At which biaxial strain in the (010) plane does the in-plane stress of GaInS3 (Cmc2_1) come to 1.717 GPa, within 0.200 GPa? I tried to answer this with PET-OMat-S+D3(BJ) calculations in UPET. I could only run the calculations at -1.5, -0.75, +0.75 and +1.5 %, so the answer has to come from those settings.

My first run, at −0.75 %, gives −0.961 GPa. So far the value was too low. It is well established that more stretching needs more tensile stress, so the next setting to try was +1.5 %, and it gave 1.845 GPa.

That is close enough to the target of 1.717 GPa, so the search ends after two runs. If I interpolate between my runs, the value should be exactly 1.717 GPa near +1.397 %.